**Setting the biaxial strain in the (100) plane to hit a target density for CoNiCu (I4mm)**

The density of CoNiCu (I4mm) should come to 9.12 g/cm³, within 0.02 g/cm³. I searched for the biaxial strain in the (100) plane that does this, using EAM in LAMMPS. We can only run it at -2, -1, 0, +1 and +2 %.

I started at 0 %. That gave 8.90 g/cm³. The value so far is too low. We know that stretching a crystal usually lowers its density. So I tried -2 % next. It gives 9.11 g/cm³. This lies within the tolerance of the target. The search took two runs.